Our goal is a crystal with a substitution energy of −1.262 eV, allowing 0.200 eV either way. There are 16 aluminium-doped crystals to choose from, and each calculation, done with PBEsol in the unnamed plane-wave code, covers one of them.

For each candidate, the change in volume per atom is known from earlier calculations and is shown in the table.

| candidate | crystal structure | defect | change in volume (%) |
|---|---|---|---|
| ZnHgSn2Sb4 | I-4 | Al-doped, cell of 32 atoms | −1.44 |
| WMoSi4C6 | P3m1 | Al-doped, cell of 48 atoms | 0.70 |
| Ni2Si3 | P6_3/mmc | Al-doped, cell of 30 atoms | 2.37 |
| Ga6Sb5As | Cm | Al-doped, cell of 36 atoms | 0.14 |
| Rh2Sn | Pnma | Al-doped, cell of 24 atoms | −1.62 |
| TiSiGe | Fdd2 | Al-doped, cell of 36 atoms | 0.62 |
| Fe2CoNi5 | Pmmm | Al-doped, cell of 32 atoms | 0.23 |
| ThRhSi3 | I4mm | Al-doped, cell of 25 atoms | 0.68 |
| ThInNi | P-62m | Al-doped, cell of 27 atoms | −0.98 |
| WSiGe | I4mm | Al-doped, cell of 27 atoms | 0.50 |
| BaCu3O4 | Cmmm | Al-doped, cell of 32 atoms | −0.33 |
| GeSn5 | Cm | Al-doped, cell of 24 atoms | −1.72 |
| SiC | wurtzite | Al-doped, −0.75% biaxial strain in the (0001) plane, cell of 36 atoms | 0.57 |
| SiSnSe2S2 | C2 | Al-doped, +3% biaxial strain in the (001) plane, cell of 30 atoms | −0.30 |
| Zr5Si3 | P6_3/mcm | Al-doped, cell of 48 atoms | 0.49 |
| MgZn5O6 | P3m1 | Al-doped, cell of 36 atoms | −0.01 |

Among aluminium-doped crystals, a larger change in volume per atom has mostly gone with a higher substitution energy in earlier results, which tells us where to look. First up is Al-doped BaCu3O4, with a result of −4.442 eV. This is too low, so a crystal with a larger change in volume per atom is chosen next: Al-doped WMoSi4C6, with a change in volume per atom of 0.70 %. It gives 0.684 eV. A linear estimate from the last two results suggests a change in volume per atom of roughly 0.31 %. We take Al-doped Fe2CoNi5, whose change in volume per atom of 0.23 % is nearest, and get −1.288 eV. This is within the tolerance. The answer is Al-doped Fe2CoNi5, with −1.288 eV, found after three runs.